# Search for the strain along [111] under uniaxial stress that sets the volume per atom of AlP (zinc blende)

We determine, with PET-OMAD-S calculations in UPET, the strain along [111] under uniaxial stress that brings the volume per atom of AlP (zinc blende) to 20.68 Å³ within 0.02 Å³. The available settings are limited to -1, 0, +1 and +2 %.

The first run, at -1 %, gives 20.35 Å³. It is known that stretching a crystal usually gives it more volume. With the value so far too low, the search moves to 0 %, which yields 20.47 Å³. From a linear estimate through the last two points, the target lies at about +1.8 %. The run at the nearest available setting, +2 %, gives 20.69 Å³. The result lies within the tolerance, so the search stops here.

The table below lists all runs described above, in the order in which they were performed.

| strain (%) | volume per atom (Å³) |
|---|---|
| -1 | 20.35 |
| 0 | 20.47 |
| 2 | 20.69 |